Finding the biaxial strain in the (110) plane that gives GaCuSe2 (I-42d) a chosen volume per atom

For GaCuSe2 (I-42d), the task is to locate the biaxial strain in the (110) plane that gives a volume per atom of 21.288 Å³, with a tolerance of 0.040 Å³. The runs are done with PBEsol in GPAW 26.7.0. The calculations can only be run at the following settings: -1.6, -0.8, 0, +0.8 and +1.6 %.

At 0 %, the starting point, the result is 21.711 Å³. Our current result is too high. We know from physics that stretching a crystal usually gives it more volume. This points to -1.6 % as the next setting, and the calculation gives 21.304 Å³. This agrees with the target within the tolerance, which concludes the search.